Which of 13 crystals of space group P3m1 that contain nitrogen had a maximum zone-centre phonon frequency without LO shift of 626.3 cm⁻¹, within 20.0 cm⁻¹? We calculated one candidate after another with PET-MAD-S 1.6 in UPET.

Each candidate's mean atomic mass, known beforehand, is listed here.

| candidate | mean atomic mass (u) |
|---|---|
| AlGa4AsN6 | 39 |
| Ga3InN4 | 48 |
| HfTa2CN2 | 97 |
| Ti3NbAl2N2 | 40 |
| TiNb2MoN4 | 48 |
| HfTi2CN2 | 52 |
| In6PN5 | 66 |
| Li2CuN | 23 |
| AlBAsN | 32 |
| AlGa4BN6 | 33 |
| In6SbAs3N2 | 89 |
| VWCN | 65 |
| AlInSbN | 69 |

In earlier results for crystals of space group P3m1 that contain nitrogen, the maximum zone-centre phonon frequency without LO shift was mostly lower when the mean atomic mass was higher. The candidates were chosen with this in mind. First, Ga3InN4 was calculated and gave 716.8 cm⁻¹. This was too high, so the next candidate had a higher mean atomic mass: HfTi2CN2, at 52 u. It gave 629.9 cm⁻¹. With this result the crystal was identified, and the search was complete.